The question is at which biaxial strain in the (11-20) plane the volume per atom of Ni6AuHg (P-6m2) reaches 12.425 Å³, within 0.010 Å³. I answer it with PBEsol calculations in VASP. I can run the calculations only at the following settings: 0, +0.75, +1.5 and +2.25 %.

Run 1 is at +2.25 %. It gives 12.639 Å³. So far the value is too high. It is known that stretching a crystal usually gives it more volume. I therefore choose +1.5 % as the next setting and obtain 12.528 Å³. A straight line through the last two runs reaches the target at about +0.80 %. The nearest available setting is +0.75 %, which gives 12.427 Å³. With this the target is met, and I close the search after three runs.